# Finding the biaxial strain in the (0001) plane that gives MgGeN2 (P3m1) a prescribed volume per atom

Calculations with PBEsol in GPAW are used to determine the biaxial strain in the (0001) plane at which the volume per atom of MgGeN2 (P3m1) equals 12.12 Å³, within 0.01 Å³. The settings at which a calculation may be performed are restricted to -0.5, 0, +0.5 and +1 %.

First, the calculation is carried out at +1 %. The result is 12.21 Å³. It is known that stretching a crystal usually gives it more volume. With the current value too high, the setting is therefore moved to 0 %, and 12.03 Å³ is obtained. If the last two points are joined by a straight line, the target is met at roughly +0.50 %. At +0.5 %, the nearest setting that can be used, the result is 12.12 Å³. The required value, 12.12 Å³, is reproduced within the tolerance, and the search is concluded.